### Selecting one of the crystals of space group P2/m by formation energy

Using MACE with MACE-MPA-0, the formation energy is calculated for candidates from 10 crystals of space group P2/m, one at a time, until one reaches −3.06 eV/atom within 0.10 eV/atom.

The candidates and their volume per atom, as obtained in earlier calculations, are tabulated below.

```
candidate,volume per atom (Å³)
CaAl2C2,14.70
TiNi2MoSi4,13.22
CaGa2C2,15.21
YSc4GaN6,11.83
CaIn2C2,18.75
Fe3WSb4,18.66
ZrHfNb2O8,10.88
Zr2HfTiO8,10.81
Cd2Sn4Se3S3,25.12
Y2Sc2AlInAs6,22.40
```

In earlier work on crystals of space group P2/m, those with a larger volume per atom were mostly found to have a higher formation energy. Candidates are picked with this in mind.

The search starts with YSc4GaN6, which gives −1.54 eV/atom. Since the result is above the target, Zr2HfTiO8 is chosen next for its smaller volume per atom of 10.81 Å³. Its result is −3.35 eV/atom. A straight line through the two most recent results gives an estimated volume per atom of 10.97 Å³ for the target. ZrHfNb2O8, whose volume per atom of 10.88 Å³ is the nearest available, gives −2.99 eV/atom. That matches the target of −3.06 eV/atom to within tolerance, so this crystal is the one sought, found after three runs.